Screening crystals that contain zirconium for a chosen mean nearest-neighbour distance

We are looking for a mean nearest-neighbour distance of 2.5579 Å, within 0.0200 Å, among 12 crystals that contain zirconium. The mean nearest-neighbour distance is calculated for one crystal at a time, with optB88-vdW in CP2K 2026.2.

Each candidate's mean atomic mass is known in advance and listed here.

| candidate | structure | mean atomic mass (u) |
|---|---|---|
| Zr2HfTaSe8 | P2/m | 97.8 |
| ZrNCl | R-3m | 46.9 |
| Zr3NbMo2N6 | Cm | 53.5 |
| ZrN | zinc blende | 52.6 |
| Zr2MoSnS8 | P3m1 | 54.5 |
| ZrTiC2 | Pmmn | 40.8 |
| ZrP | rock salt | 61.1 |
| ZrIN | R-3m | 77.4 |
| ZrNb2N3 | P-3m1 | 53.2 |
| ZrPtS4 | C2/m | 69.1 |
| ZrHfSi2O8 | I-4m2 | 37.8 |
| Zr3HfC4 | Cmmm | 62.5 |

For crystals that contain zirconium, earlier results show the mean atomic mass and the mean nearest-neighbour distance mostly rising together, so a higher mean atomic mass suggests a larger mean nearest-neighbour distance. That guides our choice.

1. We start with ZrP, which gives 2.6555 Å.
2. Since the result exceeds the target, the next candidate has a lower mean atomic mass. This is Zr2MoSnS8 (54.5 u), which gives 2.5551 Å.

That matches the target of 2.5579 Å, so the search ends with this crystal.